## Screening crystals of space group Cm for a given mean nearest-neighbour distance

The mean nearest-neighbour distance of 12 crystals of space group Cm is calculated one candidate after another with PBEsol in VASP, until one is within 0.0600 Å of 2.9564 Å. The table lists the mean atomic mass of the candidates, which is already available.

| candidate | mean atomic mass (u) |
|---|---|
| AlGa2Cd3As3Se3 | 80 |
| Sc2TiSiO7 | 25 |
| Li3AuH4O4 | 24 |
| Al6SbAs3P2 | 48 |
| AlGa3In2As6 | 76 |
| BaSr2CdSiGe4 | 83 |
| ZrTiO4 | 34 |
| Al2Ga2InN5 | 38 |
| YAl2GaO6 | 31 |
| CdH2O2 | 29 |
| GeSnTe2 | 112 |
| Na2Li2VInO6 | 27 |

Earlier results for crystals of space group Cm show that those with a higher mean atomic mass mostly have a larger mean nearest-neighbour distance. This was used to guide the choice. The search begins with AlGa3In2As6, which gives 2.4807 Å. Since the value is too low, the next candidate should have a higher mean atomic mass. BaSr2CdSiGe4 (83 u) is chosen and gives 2.7792 Å. The value is below the target, and GeSnTe2, with a higher mean atomic mass of 112 u, is tried next. It gives 2.9179 Å. This crystal is therefore the one that was looked for.